Setting the band gap of InN (zinc blende) by adjusting the thickness of a film with (110) faces

This search targets a band gap of 1.942 eV (within 0.040 eV) for InN (zinc blende) by varying the thickness of a film with (110) faces. All runs use HSEsol in VASP. Before these calculations, I relaxed the crystal structures with a different method, PBE. For this question I was limited to 3.6, 5.4, 7.1 and 8.9 Å.

My first run, at 5.4 Å, gives 1.313 eV. Since the result is too low and one run does not indicate the direction, I add a run at 3.6 Å, which gives 1.958 eV. The result agrees with 1.942 eV within the tolerance, which concluded the search. In total I made two runs.